## Finding the biaxial strain in the (0001) plane that gives ZnS (wurtzite) a target in-plane stress

The in-plane stress of ZnS (wurtzite) depends on the biaxial strain in the (0001) plane, and PBE runs in VASP are used to find where it reaches 2.61 GPa, within 0.30 GPa. Only the settings -2, -1, +1 and +2 % are supported for runs.

A first calculation at -1 % gives -1.48 GPa. It is known that more stretching needs more tensile stress. As the value so far is too low, +1 % is the appropriate next setting. It yields 1.38 GPa. The linear estimate from the last two runs is about +1.9 %. The run at +2 %, the closest available setting, gives 2.68 GPa. The target of 2.61 GPa is met within the tolerance after three runs.